## A search of crystals of space group R3m for a prescribed degree of spin polarisation near the Fermi level

For 12 crystals of space group R3m, the degree of spin polarisation near the Fermi level is not yet known. The crystal that reaches 45.0 %, within 3.0 %, is located by calculating the candidates successively with PBE in the unnamed plane-wave code. The mean atomic mass is already known for each candidate and is listed below:

```
candidate  mean atomic mass (u)
GaInCuO4                     45
AlInCuO4                     38
GaInFeO4                     43
Co3Ni2Pd2                    72
Fe3GeSn                      72
Ni2Pd2Pt3                   131
VCrCd2Pt2                   120
Nb4CrCN4                     49
Co4Ni2Rh                     65
Ni2Pd2Rh3                    91
MnGaInO4                     43
Co3Ni2Pt3                   110
```

Within crystals of space group R3m, earlier calculations show that a lower degree of spin polarisation near the Fermi level mostly accompanies a higher mean atomic mass. Candidates are chosen with this in mind.

1. The first calculation concerns Co3Ni2Pt3, and the result is 66.0 %.
2. The value lies above the target. The search therefore turns to Ni2Pd2Pt3, whose mean atomic mass of 131 u is higher, and obtains 46.3 %.

This crystal therefore meets the requirement, and the search ends.